The band gap of ScIn3O6 (R3) was to be brought to 3.49 eV, within 0.20 eV, by choosing the share of In replaced by Al. Each run used PBEsol in VASP. Runs were possible only at 0, 33.3, 66.7 and 100 %.

The search started at 33.3 %, which gave 2.66 eV. Since the result was too low and the direction was not yet known, a run at 0 % was added. It returned 2.11 eV. The direction was wrong, so the search turned to 100 %, which gave 5.13 eV. With the target between the values at 33.3 % and 100 %, the next setting was 66.7 %. It returned 3.42 eV. The tolerance was met at this point, and the search for 3.49 eV was complete.